The aim was to find the biaxial strain in its plane at which the mean nearest-neighbour distance of In2SeS (single layer) reached 2.6115 Å, within 0.0007 Å. Calculations with PET-OMat-S+D3(BJ) in UPET 0.3.1 were used to answer this. The set of settings at which runs could be made was restricted to 0, +0.5, +1 and +1.5 %.

A first calculation was made at 0 %. The result was 2.6014 Å.

The run left the value too low. As stretching a crystal usually moves its atoms apart, the setting was moved to +1 %, and the result was 2.6112 Å.

The result lay close enough to the target of 2.6115 Å, so the search stopped here.